# Which share of Sr replaced by Ag gives Sr (fcc) the volume per atom we want

This search looks for the share of Sr replaced by Ag that gives Sr (fcc) a volume per atom of 39.08 Å³, within 2.00 Å³. All runs use PET-OMAD-S in UPET. Runs can only be done at the following settings: 0, 25, 50, 75 and 100 %.

We start at 100 % and get 16.60 Å³. The first run already used the setting at one end of the range, and the result came out too low. That leaves only the settings on one side, so the next run uses 75 %, which gives 22.28 Å³.

A straight line through the last two runs reaches the target at about 1 %. The nearest available setting is 0 %, which gives 51.97 Å³. From a straight line through the last two points, the target should be at roughly 33 %. At 25 %, the nearest setting, we get 38.06 Å³. This falls inside the tolerance, so the search is finished.